Goal: a uniaxial stress of -1.0 GPa for Ba3Ti2TaO9 (Cmmm), within 0.2 GPa, by choice of strain along [001] under uniaxial stress. The runs are done with SevenNet-l3i5 in SevenNet. The calculations can be set up for the following settings and no others: -1, -0.5, +0.5 and +1 %.

A first run at -1 % returns -2.3 GPa.

It is known that more stretching needs more tensile stress. The value so far is too low, so the next run uses -0.5 %, with a result of -1.1 GPa.

The result lies within the tolerance, and the target of -1.0 GPa is met after two runs.